# Finding the strain along [100] under uniaxial stress that gives Mo4Se5S3 (Pm) a chosen mean nearest-neighbour distance

At what strain along [100] under uniaxial stress does the mean nearest-neighbour distance of Mo4Se5S3 (Pm) come to 2.4474 Å, give or take 0.0007 Å? This search answers the question with PBE+D3(BJ) calculations run in VASP 6.6.1. Runs are available at -1, -0.5, 0, +0.5 and +1 % and at no other settings.

A first calculation at +1 % returns 2.4546 Å. The value obtained so far is too high. Since stretching a crystal usually moves its atoms apart, the next run uses +0.5 %, which gives 2.4538 Å. The change was in the right direction but too small. Going further, to 0 %, gives 2.4519 Å. The linear estimate from the last two runs is about −1.18 %. The nearest setting we can use is −1 %, and it gives 2.4454 Å. Drawing a straight line through the last two points puts the target near −0.69 %. We run the closest available setting, −0.5 %, and obtain 2.4489 Å. The search ends without a match. The target of 2.4474 Å falls between the results of −1 % and −0.5 %, which are adjacent among the available settings, yet neither comes within the tolerance. Of the two, −0.5 % is closer, at 2.4489 Å, and linear interpolation puts the target near −0.71 %.